Goal: a band gap of 4.38 eV, with a tolerance of 0.20 eV. Candidates: 13 crystals of two elements. Method: r2SCAN+D3(BJ) in the unnamed plane-wave code, one crystal per run.

Candidates with their known mean atomic mass:

```
candidate,structure,mean atomic mass (u)
NaF,zinc blende,21
NaI,zinc blende,75
HgTe,zinc blende,164
InSe,rock salt,97
RbSi2,P4/mmm,47
SnSe,Pnma,99
CdS,zinc blende,72
PbTe,CsCl type,167
PbS,zinc blende,120
MnS,rock salt,43
BH3,P2_1/c,3
Hf2Si,I4/mcm,128
KBr,rock salt,60
```

For crystals of two elements, a higher mean atomic mass has mostly come with a smaller band gap in earlier results, and the choice uses this.

First up: InSe. Result: 0.00 eV. Below target, so BH3 is chosen for its lower mean atomic mass of 3 u. It yields 5.84 eV. The last two points suggest, on a straight line, a mean atomic mass of about 27 u. With 21 u, NaF is the closest remaining choice, giving 6.29 eV. The result for NaF moved away from the target, against the rule of thumb. Mean atomic mass is not all that counts. To bring the value down, the next candidate has a higher mean atomic mass: KBr (60 u). It returns 5.14 eV. Linear estimate from the last two results: a mean atomic mass near 86 u. Of the remaining candidates, NaI, at 75 u, comes nearest. Result: 4.42 eV. This is the crystal that was looked for.